The question is which of 14 crystals that contain yttrium has a band gap of 4.61 eV, within 0.20 eV. The band gap is calculated for one candidate at a time with PBE in VASP 6.6.1.

Here is the volume per atom for each candidate, taken from earlier calculations:

| candidate | structure | volume per atom (Å³) |
|---|---|---|
| YVO4 | I4_1/amd | 13.6 |
| LiY3Ag2Pd2 | R-3m | 23.4 |
| YZrFe2Co2 | Imm2 | 14.9 |
| NaYC2O6 | C2 | 12.5 |
| Y3Al3InSbN8 | Pm | 14.3 |
| LiY6Ag | P-6m2 | 28.7 |
| YSc3InN5 | R3m | 12.5 |
| YPd2Si2 | I4/mmm | 17.2 |
| YZnAsO | P4/nmm | 17.6 |
| YSc2AlN4 | Cccm | 11.8 |
| Y2CdSe4 | spinel | 29.4 |
| LaYSc2O6 | P4/mmm | 13.3 |
| YScTaNbO8 | C2 | 11.9 |
| YAlSi2O7 | C2/m | 11.3 |

Earlier results for crystals that contain yttrium suggest that a larger volume per atom usually goes with a smaller band gap, and we use that to guide the choice.

I started with LaYSc2O6, whose band gap comes out as 2.56 eV.

The value is below the target. A crystal with a smaller volume per atom is needed, so I took YSc2AlN4 (volume per atom of 11.8 Å³), and it gives 0.45 eV.

The rule of thumb fails for YSc2AlN4, whose result is further off. The volume per atom is only part of the picture, so the search continues. Since the result is too low, I moved to a crystal with a smaller volume per atom, namely YAlSi2O7 (11.3 Å³), which gives 4.54 eV.

With this result the crystal counts as a match for 4.61 eV, and no further candidates need to be checked.